## Searching antimony-doped crystals for a target substitution energy

Which of 12 antimony-doped crystals has a substitution energy of 1.035 eV, to within 0.200 eV? We calculate the substitution energy one candidate at a time with MACE-MPA-0 in MACE 0.3.16. From earlier calculations, the candidates have the following distances to the site's neighbours.

<table>
<tr><th>candidate</th><th>crystal structure</th><th>defect</th><th>mean distance to neighbours (Å)</th></tr>
<tr><td>Ge3N4</td><td>Fd-3m</td><td>Sb-doped, cell of 28 atoms</td><td>2.0499</td></tr>
<tr><td>GeSn</td><td>P3m1</td><td>Sb-doped, cell of 24 atoms</td><td>2.8387</td></tr>
<tr><td>Ag3BiTe4</td><td>C2/m</td><td>Sb-doped, cell of 24 atoms</td><td>3.0341</td></tr>
<tr><td>Cd5HgTe5S</td><td>P3m1</td><td>Sb-doped, cell of 36 atoms</td><td>2.8250</td></tr>
<tr><td>Cu2HgSnTe4</td><td>I-42m</td><td>Sb-doped, cell of 32 atoms</td><td>2.9402</td></tr>
<tr><td>NiPtIr2Si4</td><td>Pm</td><td>Sb-doped, cell of 32 atoms</td><td>2.6773</td></tr>
<tr><td>NaTi2BiO6</td><td>R3</td><td>Sb-doped, cell of 40 atoms</td><td>1.9882</td></tr>
<tr><td>ZnCdTe2</td><td>R3m</td><td>Sb-doped, cell of 28 atoms</td><td>3.0291</td></tr>
<tr><td>Si4Ge</td><td>R-3m</td><td>Sb-doped, cell of 40 atoms</td><td>2.5836</td></tr>
<tr><td>Ti2NbMoN4</td><td>P-3m1</td><td>Sb-doped, cell of 32 atoms</td><td>2.2983</td></tr>
<tr><td>TiPtTe2Se2</td><td>–</td><td>Sb-doped, sheet, cell of 24 atoms</td><td>2.8788</td></tr>
<tr><td>Si5Ge3</td><td>Pm</td><td>Sb-doped, cell of 32 atoms</td><td>2.6103</td></tr>
</table>

Earlier work on antimony-doped crystals shows that their substitution energies mostly fall as their distances to the site's neighbours grow, so the distance to the site's neighbours of a candidate is a fair guide to its substitution energy. For Sb-doped NaTi2BiO6, the first candidate, the substitution energy is 5.300 eV. Since the value is too high, we move to Sb-doped TiPtTe2Se2, which has a larger distance to the site's neighbours (2.8788 Å). The result is 1.083 eV. The search ends here, since this crystal is the one sought.